Search for a wanted Fermi velocity among crystals of space group P-4m2

This memo describes a search among 12 crystals of space group P-4m2 for a crystal whose Fermi velocity is 3.573 ×10⁵ m/s, within 0.200 ×10⁵ m/s. Each candidate is calculated in turn with PBE in FLEUR. Before these calculations, the structures were relaxed with PBEsol. The following table gives the mean atomic mass of every candidate. These values are known beforehand.

```
candidate  mean atomic mass (u)
FeCoN2                    35.70
Si2GeC                    35.20
TaNbC2                    74.47
WSiGe2                    89.30
TlNiSb2                  126.65
ZrTaC2                    74.05
GaInBi2                  150.63
Al2AsN                    35.72
Ni2HN                     33.10
GaTlBi2                  173.02
CdCoO2                    50.84
CdCuO2                    51.99
```

Since earlier results for crystals of space group P-4m2 mostly pair a higher mean atomic mass with a higher Fermi velocity, the mean atomic mass of each candidate serves as a guide to its Fermi velocity.

First, GaTlBi2 is calculated, giving 6.316 ×10⁵ m/s. This is too high, so the next candidate has a lower mean atomic mass: WSiGe2, whose mean atomic mass is 89.30 u. It gives 3.027 ×10⁵ m/s. That is too low. A candidate with a higher mean atomic mass is needed, so TlNiSb2 (126.65 u) comes next and gives 4.603 ×10⁵ m/s. After three runs, the search ends without a match. The results so far, together with the rule that guided the search, place the wanted crystal at a mean atomic mass between 89.30 u and 126.65 u. None of the remaining candidates falls in that range. The closest result was that of WSiGe2, at 3.027 ×10⁵ m/s.